# A target effective hole mass among crystals of two elements

Among 13 crystals of two elements, I looked for one with an effective hole mass of 1.607 mₑ, within 0.100 mₑ. I calculated the effective hole mass with optB88-vdW in SIESTA, one candidate at a time. The table below lists the minimum direct gap of each candidate, taken from earlier calculations.

```
candidate,structure,minimum direct gap (eV)
SnS,Cmcm,0.734
WS2,R3m,1.810
HfSe2,CdI2 type,1.409
SrO2,I4/mmm,2.969
SnC,wurtzite,0.644
WS2,P6_3/mmc,1.726
BP,zinc blende,3.486
LiCl,rock salt,6.433
KCl,rock salt,5.282
ZnSe,R3m,1.323
TiO2,C2/m,2.926
GaSe,R3m,0.503
ZnS,P6_3mc,2.132
```

Among crystals of two elements, the earlier calculations mostly pair a larger minimum direct gap with a larger effective hole mass. I applied this rule only to crystals of two elements when choosing the next candidate.

The search began with ZnSe, which gave an effective hole mass of 0.247 mₑ.

The value lies below the target, so I went on to BP, whose minimum direct gap is larger (3.486 eV). It gave 0.294 mₑ.

Too low. I picked KCl next, with a larger minimum direct gap of 5.282 eV, and obtained 1.579 mₑ.

The value is close enough to 1.607 mₑ, so this crystal is the one I wanted, found after three runs.